Among 15 point defects in crystals that contain selenium, one with a change in volume per atom of −1.24 % is sought. The tolerance is 0.20 %. Calculations use PBE+D3(BJ) in VASP and cover one candidate per run.

For each candidate, the distance to the site's neighbours was calculated earlier. The table below collects these values.

| candidate | crystal structure | defect | mean distance to neighbours (Å) |
|---|---|---|---|
| PtSnSe2S2 | Pm | In-doped, cell of 24 atoms | 2.6767 |
| WMo3TeSe7 | Cm | As-doped, cell of 24 atoms | 2.5310 |
| W4Te3Se5 | P3m1 | 6.67% P | 2.4076 |
| TaMoSe4 | P-6m2 | Cl-doped, cell of 24 atoms | 2.5600 |
| Mo4TeSe3S4 | P3m1 | Ta-doped, cell of 36 atoms | 2.5875 |
| Pt5Se8S2 | P-3m1 | 12.5% Sb | 2.6309 |
| Nb2W2Te3Se5 | P3m1 | I-doped, cell of 36 atoms | 2.7635 |
| HfSe2 | CdI2 type | As-doped, −1% biaxial strain in the (0001) plane, cell of 27 atoms | 2.6383 |
| PtSnSe4 | P-3m1 | Bi-doped, cell of 24 atoms | 2.9851 |
| Sn3Se4S2 | P3m1 | 6.25% Bi | 2.8581 |
| TaNb3Se4S4 | P3m1 | 25% N | 2.0838 |
| W2SeS3 | R3m | Sb-doped, cell of 24 atoms | 2.7402 |
| WMoSeS3 | Cm | 8.33% Sb | 2.7597 |
| TaMoSe2S2 | P3m1 | P-doped, −1.5% biaxial strain in the (0001) plane, cell of 24 atoms | 2.4069 |
| SnSeS | Cm | 8.33% Bi | 2.8000 |

Earlier results cover point defects in crystals that contain selenium. Within this group, the change in volume per atom is mostly larger when the distance to the site's neighbours is larger. This trend guides the next choice. The first calculation is for WMoSeS3 with 8.33% Sb. The result is 2.45 %. Since the value is too high, P-doped TaMoSe2S2 follows. Its distance to the site's neighbours of 2.4069 Å is smaller. The calculation gives −1.18 %. The tolerance is met. This crystal is the result of the search.